At which biaxial strain in the (001) plane does TaNbAsP (Imm2) attain a strain normal to the plane of -1.259 %, within 0.100 %? The question was addressed by a series of MACE-MPA-0 calculations in MACE 0.3.16. No settings other than -1.5, -0.75, +0.75 and +1.5 % are accessible in the calculations.

The search was started at +0.75 %, where a value of -0.690 % was obtained.

Because a crystal that is stretched in a plane usually gets thinner across it, a result that is too high indicates on which side the next setting lies. +1.5 % was therefore run, giving -1.324 %. This lies within the tolerance, and the search was completed.